A crystal with the wanted longitudinal speed of sound among crystals that contain tantalum

Which of the 13 crystals that contain tantalum has a longitudinal speed of sound of 6.018 km/s, give or take 0.060 km/s? I checked one candidate at a time with PET-OMat-S calculations in UPET. Each candidate's mean atomic mass was known in advance:

| candidate | structure | mean atomic mass (u) |
|---|---|---|
| HfTaB4 | Immm | 67 |
| TaVC | P3m1 | 81 |
| TaW12Mo | P-1 | 177 |
| TiTaSi3Ge | C2 | 64 |
| TaNi6Si3Ge3 | P-6m2 | 64 |
| Ta2NiO6 | Cmmm | 57 |
| Ta2SeC | Imm2 | 113 |
| TiTaSi2 | Immm | 71 |
| Ta2Mo8Si3Ge3 | C2 | 89 |
| Ta4VC5 | Immm | 83 |
| TaNb2Ru9 | Cmmm | 106 |
| ScTaFeCo | P4mm | 85 |
| Ti3TaNb4Ru8 | P4mm | 94 |

Earlier results for crystals that contain tantalum show that those with a higher mean atomic mass mostly have a lower longitudinal speed of sound, so I used that to guide the choice.

1. TaNb2Ru9 came first and gave 5.840 km/s.
2. With the result too low, Ti3TaNb4Ru8 came next because of its lower mean atomic mass (94 u). It gave 5.625 km/s.
3. That moved away from the target. So for Ti3TaNb4Ru8 the mean atomic mass alone doesn't decide it. To bring the value up, I chose TiTaSi2, with a lower mean atomic mass of 71 u, and it gave 5.685 km/s.
4. The value was below the target. Going to a lower mean atomic mass meant Ta2NiO6, at 57 u, which gave 5.977 km/s.

That puts it within the tolerance, so I stopped the search with this crystal.